The aim is to find the biaxial strain in the (001) plane at which the volume per atom of Ga8In2Sb5As5 (Cm) reaches 26.04 Å³, within 0.06 Å³. This is determined by calculations with PBEsol in the unnamed plane-wave code. Runs are restricted to the settings -2, -1, 0, +1 and +2 %.

The search begins at 0 %, where the result is 26.71 Å³. At this stage the result was too high. It is known that stretching a crystal usually gives it more volume. Accordingly, the search moved to −1 %, where the calculated value was 26.37 Å³.

Drawing a straight line through the two latest results gives about −2.0 % for the target. The run is made at −2 %, the nearest available setting, and yields 26.03 Å³. As this is within the tolerance of the target value, no further runs were made. The search required three runs.